**A crystal with a set minimum direct gap among crystals that contain potassium**

Search over 9 crystals that contain potassium. Target minimum direct gap: 2.00 eV within 0.10 eV. Each candidate is a separate HSE06@PBE calculation in GPAW. Geometry relaxation was done separately, using PBE. The table lists the mean atomic mass of all candidates, known beforehand.

```json
[
  {"candidate": "K2Hg3Ge2S8", "structure": "C2", "mean atomic mass (u)": 72.11},
  {"candidate": "KTaO3", "structure": "R-3", "mean atomic mass (u)": 53.61},
  {"candidate": "KAgO", "structure": "I4/mmm", "mean atomic mass (u)": 54.32},
  {"candidate": "K3Au3Sb2", "structure": "R-3m", "mean atomic mass (u)": 118.97},
  {"candidate": "K2SnI6", "structure": "P4/mnc", "mean atomic mass (u)": 106.48},
  {"candidate": "KSbS2", "structure": "R-3m", "mean atomic mass (u)": 56.24},
  {"candidate": "KLaMgMoO6", "structure": "F-43m", "mean atomic mass (u)": 39.43},
  {"candidate": "K2CO3", "structure": "P6_3/mmc", "mean atomic mass (u)": 23.03},
  {"candidate": "K4BeP2", "structure": "R-3m", "mean atomic mass (u)": 32.48}
]
```

Known trend for crystals that contain potassium: as mean atomic mass rises, minimum direct gap mostly falls. The choice of candidates follows this.

The first candidate is K3Au3Sb2. Its minimum direct gap comes out as 1.56 eV. The result is below the target. K2SnI6 has a lower mean atomic mass (106.48 u) and is tried next. It gives 1.30 eV. K2SnI6 went the wrong way. So the mean atomic mass alone does not decide the result. The search continues. A lower mean atomic mass should raise the result, so KSbS2 (56.24 u) follows and gives 2.01 eV. This crystal fits. The search is complete after three runs.